## Locating a target volume per atom among crystals of two elements

Which of 15 crystals of two elements has a volume per atom of 11.1 Å³, within 1.0 Å³? The volume per atom is calculated with PET-MAD-S 1.6+D3(BJ) in UPET for one candidate at a time.

Below, each candidate is listed with its mean atomic mass, which is already known.

| candidate | structure | mean atomic mass (u) |
|---|---|---|
| ZrS2 | I4_1/amd | 51.8 |
| PdO | P4_2/mmc | 61.2 |
| AlH3 | R-3c | 7.5 |
| InTe | P6_3/mmc | 121.2 |
| SnC | P6_3mc | 65.4 |
| HfO2 | fluorite | 70.2 |
| Sb2Te3 | Pnma | 125.3 |
| Rb2Se | antifluorite | 83.3 |
| ZrTe5 | Cmcm | 121.5 |
| GaS | P6_3mc | 50.9 |
| As2Te3 | R-3m | 106.5 |
| CdCl2 | P6_3mc | 61.1 |
| MgTe | wurtzite | 76.0 |
| AlN | wurtzite | 20.5 |
| Mg3As2 | P-3m1 | 44.6 |

For crystals of two elements, previous results indicate that the volume per atom is mostly larger where the mean atomic mass is higher. The search uses this to select candidates.

1. The search starts with PdO, which gives 12.4 Å³.
2. The value exceeds the target, so the search moves to a lower mean atomic mass, taking CdCl2 (61.1 u). Its result is 24.7 Å³.
3. The result for CdCl2 moved away from the target, against the rule of thumb, so the mean atomic mass is not all that counts. The search goes on. Since the value is too high, AlN is chosen next for its lower mean atomic mass of 20.5 u. It yields 10.3 Å³.

It is thus the crystal that was looked for.